Finding the biaxial strain in the (001) plane that gives Cr3GaN (Pm-3m) a chosen mean nearest-neighbour distance

Our task is to find the biaxial strain in the (001) plane for which the mean nearest-neighbour distance of Cr3GaN (Pm-3m) comes to 2.05 Å, allowing a deviation of 0.01 Å. The calculations are done with PBE in VASP. Runs were not possible at arbitrary settings. We could use -3.6, -2.4, -1.2 and 0 % and no others.

The first run, at 0 %, gives 2.07 Å. The result so far is too high. Since stretching a crystal usually moves its atoms apart, the next setting should lie on the side that corrects this, so we ran -2.4 %, which gave 2.03 Å. A straight line through the last two runs reaches the target at about -1.2 %. The nearest available setting is -1.2 %, which gives 2.05 Å. That is close enough to the target of 2.05 Å, and no further runs were needed. In total the search took three runs.